Sought: a crystal among 10 films that contain phosphorus with an ionisation energy of 5.152 eV, to within 0.020 eV. Calculations use PBEsol in Quantum ESPRESSO 7.5, one candidate after another. The table lists the band gap for each candidate, taken from earlier calculations.

| candidate | crystal structure | film | band gap (eV) |
|---|---|---|---|
| AlGa4P5(100) | I-4m2 | 3.9 Å | 1.86 |
| GaInP2(11-20) | R3m | 10.0 Å | 0.95 |
| AlGaIn2P4(010) | Cm | 4.0 Å | 1.93 |
| GaIn2P3(11-20) | P3m1 | 6.1 Å | 0.52 |
| AlGa2P3(11-20) | P3m1 | 3.9 Å | 1.90 |
| B4PN3(010) | Cm | 5.4 Å | 2.54 |
| In2SbP(11-20) | R3m | 6.6 Å | 0.27 |
| Al2SbP(11-20) | R3m | 8.2 Å | 0.84 |
| AlGa2In2P5(010) | Imm2 | 7.9 Å | 1.07 |
| Al2AsP(110) | Pmn2_1 | 10.2 Å | 1.60 |

For films that contain phosphorus, earlier results show that the ionisation energy is mostly higher when the band gap is larger, so the next candidate is chosen with that in mind.

1. The first candidate is Al2AsP(110), and its ionisation energy comes out as 5.524 eV.
2. That lies above the target. Choosing a smaller band gap leads to Al2SbP(11-20), at 0.84 eV, which gives 5.161 eV.

This crystal is the one that was looked for, so the search ends here.